We seek the biaxial strain in the (100) plane at which the minimum direct gap of Mg4Si2GeSnO12 (P1) reaches 2.89 eV within 0.01 eV, using calculations with LDA in SIESTA 5.4.2. The calculations use structures previously relaxed with PBEsol. Runs exist for -1, 0, +1 and +2 % and for no other setting.

We start at +2 %, which gives 2.78 eV. The value from the first run, made at an extreme setting, is below the target. The search therefore moves to the settings on one side, starting with +1 %, which gives 2.84 eV. From a straight line through the last two results, the target lies at about +0.2 %. We run at 0 %, the nearest setting available, and obtain 2.89 eV. The result matches the target of 2.89 eV within tolerance, and no further runs are needed.